Finding the pressure that gives Li2TaNbO6 (P4/m) a chosen volume per atom

For Li2TaNbO6 (P4/m), the aim is a volume per atom of 11.239 Å³, within 0.060 Å³. The pressure is varied, and each setting is calculated with PBE in VASP. No settings other than 0, 5, 10 and 20 GPa can be run.

Starting at 20 GPa, the calculation returns 10.408 Å³.

Because pressure lowers the volume per atom, the search can respond to a value that is too low in a definite way. It continues with 5 GPa. That run gives 11.209 Å³. The target of 11.239 Å³ is thus met within the tolerance. The search ends after two runs.